Using SIESTA 5.4.2 at the vdW-DF-C09 level, we searched for the pressure giving Sr2TiSnO6 (Fm-3m) a mean nearest-neighbour distance of 2.1285 Å, within 0.0010 Å. Calculations can only be run at the following settings: 0, 1.5, 3, 4.5 and 6 GPa.

A first calculation at 3 GPa yields 2.1171 Å. Pressure usually brings the atoms closer together, as is well established. With the value too low, the search moves to 0 GPa and obtains 2.1286 Å. That falls within the tolerance, which ends the search after two runs.